## Strain normal to the plane of Sc5GaN6 (P4/mmm) as a function of biaxial strain in the (001) plane

Goal: find the biaxial strain in the (001) plane at which the strain normal to the plane of Sc5GaN6 (P4/mmm) reaches −0.5 %, within 0.1 %. Calculations with PBEsol in VASP 6.6.1 are used to answer this. Runs can be done at -2, -1, +1 and +2 % only.

A first run is made at +2 % and gives −1.2 %. With the value too low and the fact that a crystal that is stretched in a plane usually gets thinner across it, −1 % is the next setting to run. It yields 0.6 %. Fitting a straight line to the last pair of runs points to about +0.8 %. At +1 %, the nearest setting on offer, the result is −0.6 %. Close enough to −0.5 %. Done after three runs.